# Which of the crystals of space group P4/mmm that contain tin has the wanted elastic constant C11

The task is to find, among 11 crystals of space group P4/mmm that contain tin, one whose elastic constant C11 is 117.59 GPa, within 8.00 GPa. I calculate candidates one by one with PET-MAD-S 1.6 in UPET. From earlier calculations, the candidates have the following values of volume per atom.

| candidate | volume per atom (Å³) |
|---|---|
| CdSnTeSe | 27.66 |
| ZnSnTeSe | 25.46 |
| LaPd2Sn | 21.45 |
| GeSnSeS | 23.71 |
| CsSnICl2 | 38.85 |
| Pt5SnPb | 18.16 |
| SnPbB12 | 10.36 |
| HgSnTeSe | 27.90 |
| GeSnS2 | 22.45 |
| Ba2ZrSnO6 | 14.49 |
| Lu6ZnSnC2 | 20.74 |

For crystals of space group P4/mmm that contain tin, earlier results show the elastic constant C11 mostly falling as the volume per atom rises. I use this to pick the next candidate.

My first calculation is for CdSnTeSe and gives 94.55 GPa. The result falls short, so a crystal with a smaller volume per atom comes next. For ZnSnTeSe (25.46 Å³) I get 105.08 GPa. Going by a straight line through the last two results, the target lies near a volume per atom of 22.85 Å³. The closest remaining candidate is GeSnS2, at 22.45 Å³, which gives 94.60 GPa. With GeSnS2, the result gets worse instead of better, so the volume per atom does not settle everything. Since the result lies below the target, I pick Lu6ZnSnC2, whose volume per atom is smaller at 20.74 Å³. It gives 199.42 GPa. A straight line through the last two results puts the target at a volume per atom of about 22.07 Å³. Of the crystals left, LaPd2Sn comes nearest (21.45 Å³), and it gives 120.09 GPa. That is within the tolerance, so this is the crystal the search was for.